At which biaxial strain in the (100) plane does the density of GeSe (rock salt) come to 5.49 g/cm³, within 0.01 g/cm³? To answer this, rev-vdW-DF2 calculations are run in VASP 6.6.1 at several settings. The set of settings for which runs can be carried out is fixed to -0.8, 0, +0.8 and +1.6 %.

The search starts at 0 %, where the result is 5.62 g/cm³. Because stretching a crystal usually lowers its density, and the value so far is too high, the workflow moves to +0.8 %. This run gives 5.55 g/cm³. A linear estimate from the last two results places the target near +1.49 %. The next run is therefore at +1.6 %, the closest setting available, and it gives 5.49 g/cm³. This value matches 5.49 g/cm³ within the tolerance, which ends the search.